The target was a volume per atom of 33.72 Å³, within 0.02 Å³, for GaIn4Sb5 (Imm2), to be reached by choosing the strain along [001] under uniaxial stress. The calculations were done with r2SCAN in VASP. Runs were possible only at -2.4, -1.2, 0, +1.2 and +2.4 %.

The first run, at +2.4 %, gave 34.18 Å³. The value so far was too high. Since stretching a crystal usually gives it more volume, the next run used 0 %, which gave 33.90 Å³. The straight line through the two latest points met the target at about -1.5 %. At -1.2 %, the nearest available setting, the result was 33.77 Å³. The last step went the right way but not far enough, so the next run was at -2.4 %, further on. It gave 33.65 Å³. Since -2.4 % and -1.2 % are neighbouring settings and their results enclosed 33.72 Å³, no further runs were possible. Neither was within the tolerance. The closest value, 33.77 Å³, came from -1.2 %, and a straight line between the two results reached the target at about -1.7 %.